At which shear strain between [1-100] and [0001] does the mean nearest-neighbour distance of TaNbN2 (P-6m2) come to 2.160 Å, within 0.002 Å? We find out with PBEsol in GPAW. Our data set gives results at 0, +1.8, +3.6 and +5.4 % only.

Run one uses +5.4 % and yields 2.145 Å.

With the first run placed at the extreme end of the range and its result too low, the search could only move in one direction. +1.8 % was therefore tried next, giving 2.176 Å.

Fit a straight line to the last two points. It predicts the target at about +3.7 %. At +3.6 %, the nearest setting, we obtain 2.161 Å.

This meets the target of 2.160 Å. The search ends.